# Strain along [1-100] under uniaxial stress and the volume per atom of NaLiS2 (P6_3/mmc)

For NaLiS2 (P6_3/mmc), we look for the strain along [1-100] under uniaxial stress at which the volume per atom equals 19.14 Å³ within a tolerance of 0.01 Å³. The answer is found by running PBEsol calculations in Quantum ESPRESSO at several settings. The settings available for runs are -1.6, -0.8, 0, +0.8 and +1.6 %, and each run uses exactly one of them.

At -1.6 %, the starting point, the calculation yields 18.94 Å³. The result up to here was too low. Given that stretching a crystal usually gives it more volume, the appropriate next setting was 0 %, and it gave 19.07 Å³. From a straight line through the previous two points, the target should lie at about +0.86 %. The run at +0.8 %, the closest setting available, returns 19.14 Å³. As this lies within the tolerance of the target, the search ended at this point.